At which pressure does the mean nearest-neighbour distance of TaVS5 (I4mm) reach 2.214 Å, within 0.001 Å? I answer this question with PBE calculations in GPAW. The settings at which I am able to carry out runs are 0, 0.5, 1 and 2 GPa.

At 0 GPa the calculation gives 2.240 Å. My result is too high at this point. Since pressure usually brings the atoms closer together, the next setting should be 1 GPa. It gives 2.227 Å. Fitting a straight line through the two latest runs, I estimate 2.00 GPa. At 2 GPa, the closest setting available, the value is 2.214 Å. That meets the tolerance, and the search is complete.